Finding the biaxial strain in the (0001) plane that gives Al3SbAsP (P3m1) a chosen volume per atom

For Al3SbAsP (P3m1), the volume per atom depends on the biaxial strain in the (0001) plane. The search seeks a volume per atom of 22.8 Å³, within 0.1 Å³. The calculations use UPET with PET-MAD-S 1.6. Runs can be made at -4.5, -3, -1.5 and 0 % only.

At -3 %, the first result is 23.1 Å³. The last result was too high. In general, stretching a crystal usually gives it more volume. This led to -4.5 % as the next setting, with a result of 22.6 Å³. Between the neighbouring settings -4.5 % and -3 %, the result crosses the target of 22.8 Å³. Both results remain outside the tolerance. Of the two, -4.5 % comes closest, with 22.6 Å³. By a straight line, the target would be reached at about -3.9 %.